At which biaxial strain in the plane normal to [001] does the volume per atom of ZnSe (zinc blende) come to 22.32 Å³, to within 0.02 Å³? Calculations with PBEsol in the unnamed code are used to find out. Runs are limited to -0.5, 0, +1 and +2 %.

Run 1 at 0 % gives 22.35 Å³.

Given that the present value is too high and that stretching a crystal usually gives it more volume, the appropriate next setting is -0.5 %. It gives 22.26 Å³.

The search ends without a match. Between the adjacent settings -0.5 % and 0 % the result crosses the target of 22.32 Å³, yet both results lie outside the tolerance. Best result: 22.35 Å³, at 0 %. Estimated setting for 22.32 Å³ by linear interpolation: about -0.17 %.